In search of the right pressure: the basal-plane lattice thermal conductivity at 300 K of Hf2SN2 (P-3m1)

Calculations with PET-OMAD-S, performed in UPET, are used to locate the pressure at which Hf2SN2 (P-3m1) has a basal-plane lattice thermal conductivity at 300 K of 17 W/(m K), within 1 W/(m K). Within this study, a crystal can be computed at 0, 3, 6, 9 and 12 GPa only.

An initial run is made at 6 GPa, and it gives 25 W/(m K).

Because the value is above the target and its trend is not yet known, the next run is placed at 12 GPa. It gives 31 W/(m K).

On a linear estimate from the last two runs, the target lies near −2.0 GPa. The nearest setting on offer is 0 GPa, with a result of 17 W/(m K).

The result falls within the tolerance, which concludes the search.